The aim here is to find the biaxial strain in the (11-20) plane at which PbSnS2 (R-3m) has a density of 6.52 g/cm³, within 0.01 g/cm³, using PBEsol calculations in VASP. The workflow supports runs at the following settings only: 0, +0.5, +1 and +1.5 %.

At 0 %, the initial run yields 6.56 g/cm³.
At this point the result is too high. It is known that stretching a crystal usually lowers its density, so the search moves to +1 %, obtaining 6.48 g/cm³.
Drawing a straight line through the two most recent points suggests about +0.50 %. The closest setting that can be used is +0.5 %, yielding 6.52 g/cm³.
That is within the tolerance of the target value, and no further runs are needed.

For reference, the runs are tabulated below in the sequence in which they were made.

\begin{tabular}{lr}
\hline
strain (\%) & density (g/cm³) \\
\hline
0 & 6.56 \\
1 & 6.48 \\
0.5 & 6.52 \\
\hline
\end{tabular}